**Finding the biaxial strain in the (11-20) plane that gives GaCuO2 (P6_3/mmc) a chosen density**

We look for the biaxial strain in the (11-20) plane that brings the density of GaCuO2 (P6_3/mmc) to 6.528 g/cm³, allowing a tolerance of 0.007 g/cm³. The calculations use LDA in VASP. Since calculations could be done at -1, -0.5, 0, +0.5 and +1 % only, the question must be answered among these values.

At 0 %, the starting point, the result is 6.467 g/cm³. −1 % is the next choice: the value is too low, and stretching a crystal usually lowers its density. It yields 6.543 g/cm³. The results at −1 % and 0 % bracket the target. A run at −0.5 %, between them, yields 6.506 g/cm³. Here the search finds no suitable setting. 6.528 g/cm³ falls between the results of −1 % and −0.5 %, two neighbouring settings, and both lie outside the tolerance. The closest result is that of −1 %, namely 6.543 g/cm³, and a linear interpolation suggests −0.80 %.